The task is to find a crystal with a band gap of 3.399 eV, within 0.100 eV, among 9 crystals of space group C2/m that contain oxygen. The band gap of each candidate is computed separately with PBEsol in Quantum ESPRESSO.

Earlier calculations give the following values of formation energy for the candidates.

\begin{tabular}{lr}
\hline
candidate & formation energy (eV/atom) \\
\hline
Ba2LaTaO6 & -3.1720 \\
YTaO4 & -3.2763 \\
ZrMo2O8 & -2.4075 \\
Mn3Hg2O8 & -1.3252 \\
Ga4GeO8 & -1.9008 \\
LaY5Ta2O14 & -3.5000 \\
Zr3Hf2O10 & -3.5319 \\
NaFeO2 & -1.4400 \\
MgHfTiO5 & -3.2270 \\
\hline
\end{tabular}

In earlier results for crystals of space group C2/m that contain oxygen, crystals with a higher formation energy mostly have a smaller band gap. This rule, which applies to crystals of space group C2/m that contain oxygen, directs the search. The first run concerns NaFeO2 and gives 0.000 eV. The result falls short of the target. We therefore choose Zr3Hf2O10, whose formation energy is lower (−3.5319 eV/atom), and obtain 3.451 eV. The search therefore ends with this crystal.